Searching films that contain barium for a wanted ionisation energy

Question: which of 11 films that contain barium reaches an ionisation energy of 7.92 eV, to within 0.20 eV? Candidates are run one after another with HSE06 in the unnamed plane-wave code.

From earlier calculations, the candidates have the following values of band gap:

```
candidate,crystal structure,film,band gap (eV)
BaMoO4(001),I4_1/a,9.5 Å,5.6
BaAgSeF(100),P4/nmm,6.5 Å,1.8
Ba2ZnAsN(010),P2_1/m,8.3 Å,1.3
Ba2MgAs2(100),Cmc2_1,4.5 Å,1.5
Ba2ZrO4(100),I4/mmm,4.2 Å,3.8
Ba2CuP2O8(001),C2/m,13.2 Å,3.6
Ba2HfSe4(100),I4/mmm,10.2 Å,2.0
Ba2SrS3(010),Immm,9.3 Å,3.2
BaNiF6(11-20),R-3m,7.3 Å,4.3
BaAgP(11-20),P6_3/mmc,8.9 Å,1.1
Ba3MoO6(010),C2/m,6.0 Å,3.6
```

For films that contain barium, earlier results point to a rule: a larger band gap usually means a higher ionisation energy. That guides the choice of candidates.

Starting with Ba2ZrO4(100), we get 4.69 eV.

The result is below the target, so the next candidate should have a larger band gap. BaMoO4(001), with 5.6 eV, comes out at 8.01 eV.

This is the crystal the search was after, found after two runs.